Problem: find the share of Tl replaced by Ag at which the density of MgTl (CsCl type) reaches 7.34 g/cm³ within 0.20 g/cm³. The density is calculated with PET-OMAD-S in UPET 0.3.1. Calculations are available only at the following settings: 0, 25, 75 and 100 %.

Starting at 25 %, the result is 7.73 g/cm³. Since the result lies above the target and one run fixes no direction, a further run is made at 0 %. It yields 8.07 g/cm³. The linear estimate based on the last two runs is 54 %. At 75 %, the nearest setting available, the result is 6.87 g/cm³. Between the neighbouring settings 25 % and 75 % the result passes 7.34 g/cm³, yet both results lie outside the tolerance. The best available setting is 25 %, giving 7.73 g/cm³. A linear estimate puts the target at roughly 48 %.